Here I look among 9 crystals of space group R3m for one with a density of states at the Fermi level of 0.041 states/eV per atom within 0.010 states/eV per atom, calculating each candidate in turn with PBEsol in the unnamed plane-wave code. For each candidate I already know the mean nearest-neighbour distance from earlier calculations:

| candidate | mean nearest-neighbour distance (Å) |
|---|---|
| Si3C | 2.0122 |
| Hf3Ge5Sn2 | 2.6222 |
| InTlPN | 2.3237 |
| ZrTaNbVC4 | 2.1904 |
| BePbAs2 | 2.3957 |
| Si3Ge2Sn3 | 2.5149 |
| Ga2BiSb | 2.6722 |
| BBiAsP | 2.1644 |
| TlBAsP | 2.1487 |

In earlier results for crystals of space group R3m, the density of states at the Fermi level is mostly lower when the mean nearest-neighbour distance is larger. This tells me which candidate to try.

My first choice is InTlPN, which gives 0.194 states/eV per atom. Too high. I move to a larger mean nearest-neighbour distance and choose Hf3Ge5Sn2 (2.6222 Å), which gives 0.107 states/eV per atom. The value is too high, so the next candidate is Ga2BiSb, with a larger mean nearest-neighbour distance of 2.6722 Å. It yields 0.037 states/eV per atom. This crystal meets the requirement, and the search ends.